Among 11 crystals that contain barium, we look for a bulk modulus of 97.74 GPa, within 5.00 GPa, and run PBEsol in the unnamed plane-wave code on one candidate at a time. Previous calculations supply the formation energy for each candidate, listed here.

<table>
<tr><th>candidate</th><th>structure</th><th>formation energy (eV/atom)</th></tr>
<tr><td>Ba2LiRuO6</td><td>Fm-3m</td><td>-2.0024</td></tr>
<tr><td>Ba2SbPO6</td><td>Fm-3m</td><td>-2.2165</td></tr>
<tr><td>BaSrZr2O6</td><td>Pmm2</td><td>-3.3531</td></tr>
<tr><td>BaSrSbCl</td><td>P4/mmm</td><td>-1.6023</td></tr>
<tr><td>BaMo3Te3</td><td>P6_3/m</td><td>-0.6192</td></tr>
<tr><td>Ba2LiReO6</td><td>Fm-3m</td><td>-2.4616</td></tr>
<tr><td>BaCa2F6</td><td>P-3m1</td><td>-3.8925</td></tr>
<tr><td>Ba2CaTi3O9</td><td>P-3m1</td><td>-3.2002</td></tr>
<tr><td>BaSrCa2Sb2O</td><td>Imm2</td><td>-1.6369</td></tr>
<tr><td>Ba2MnFeO6</td><td>P4/mmm</td><td>-2.1340</td></tr>
<tr><td>BaHgS2</td><td>R-3m</td><td>-1.1478</td></tr>
</table>

Among crystals that contain barium, a higher formation energy mostly goes with a lower bulk modulus, according to earlier results. The search uses this to pick the next candidate. The search starts with BaSrCa2Sb2O and yields 39.70 GPa. Since the value lies below the target, we choose a lower formation energy and calculate Ba2SbPO6 (-2.2165 eV/atom), which gives 153.06 GPa. A linear estimate from the last two results suggests a formation energy of about -1.9337 eV/atom. Among those left, Ba2LiRuO6 is nearest, at -2.0024 eV/atom. Its result is 96.94 GPa. This crystal meets 97.74 GPa, and the search concludes.